Question: at which biaxial strain in the (001) plane does the density of AlB5P3N3 (Cm) reach 2.66 g/cm³, within 0.01 g/cm³? Answered with PET-OMAD-S+D3(BJ) calculations in UPET. The available settings are -2.4, -1.6, -0.8 and 0 %, and no runs can be made at other values.

Run 1 at 0 % yields 2.56 g/cm³. So far the result is too low. Because stretching a crystal usually lowers its density, the search moves to -1.6 %. The result there is 2.62 g/cm³. A straight line through the last two runs reaches the target at about -2.67 %. Nearest available setting: -2.4 %, giving 2.66 g/cm³. Within tolerance at -2.4 % (2.66 g/cm³). Total: three runs.